The question here is which pressure brings the volume per atom of ZrAl2PbO6 (I-42m) to 9.94 Å³, with a tolerance of 0.04 Å³. The runs were done with PBEsol in Quantum ESPRESSO. We can run the calculations at 0, 5, 10, 15 and 20 GPa, and at no other settings.

Starting at 0 GPa, we get 10.32 Å³. Our value is too high. It is known that pressure lowers the volume per atom. Following that, we try 10 GPa and obtain 9.85 Å³. Since the target falls between the runs at 0 GPa and 10 GPa, the next run is at 5 GPa, in between. The result is 10.07 Å³. Neither 5 GPa nor 10 GPa gives a result within the tolerance, although the target of 9.94 Å³ lies between them and no setting lies between the two. Of these, 10 GPa is closest, with 9.85 Å³. Drawing a straight line between the two results, the target would be reached at about 8.0 GPa.